## Determination of the strain along [100] under uniaxial stress that yields a target density in WMoN2 (Imm2)

The target is a density of 12.588 g/cm³ for WMoN2 (Imm2), within 0.007 g/cm³. The corresponding strain along [100] under uniaxial stress is located by a sequence of r2SCAN calculations in VASP. The set of settings at which runs are possible is limited to -1, -0.5, 0, +0.5 and +1 %.

The first run, at 0 %, gives 12.658 g/cm³. The current value is too high. It is known that stretching a crystal usually lowers its density. The search therefore moves to +1 %, which yields 12.589 g/cm³. With this result inside the tolerance, the search ends.